We want the biaxial strain in the (001) plane at which Ba2NbRuO6 (P4/mmm) has a maximum atomic spin moment of 0.99 μB, to within 0.01 μB. The runs below use PBE in GPAW 26.7.0. Keep in mind that the calculations are available at 0, +1, +2 and +3 % and at no other settings.

We start at 0 %. This gives 0.94 μB. We began at the edge of the range of settings, and the value fell short. The search can only continue on the remaining side, and the next candidate is +1 %, giving 0.99 μB. This is acceptably close to the target of 0.99 μB, so the search is complete.